**Search over strain along [001] under uniaxial stress for a given uniaxial stress of Si3GeSn2 (Imm2)**

The runs below seek the strain along [001] under uniaxial stress at which Si3GeSn2 (Imm2) has a uniaxial stress of -0.776 GPa, within 0.100 GPa. All of them were carried out with SCAN in VASP 6.6.1. Because runs are possible only at -1.6, -0.8, +0.8 and +1.6 %, any setting outside this list lies beyond what the data set can address.

A first calculation at +1.6 % returns 1.439 GPa. The result up to here was too high. Given that more stretching needs more tensile stress, the appropriate next setting was -0.8 %, and it gave -0.723 GPa. This is within the tolerance of the target, so the search ended here after two runs.